At which biaxial strain in the (001) plane does the maximum zone-centre phonon frequency without LO shift of ScN (rock salt) reach 432.4 cm⁻¹, within 3.0 cm⁻¹? We answer this with PET-MAD-S 1.6 calculations in UPET 0.3.1. The available settings are -2.25, -1.5, -0.75 and 0 %. Runs at any other setting are not possible.

We begin with 0 % and obtain 365.2 cm⁻¹.

The first run used the setting at one end of the range, and its result was too low. Only settings on one side remain. The next run uses −0.75 % and gives 386.8 cm⁻¹.

A linear estimate puts the target at about −2.33 %. We choose the nearest setting, −2.25 %. The run gives 430.9 cm⁻¹.

The value matches 432.4 cm⁻¹ within the tolerance, and no further run is needed.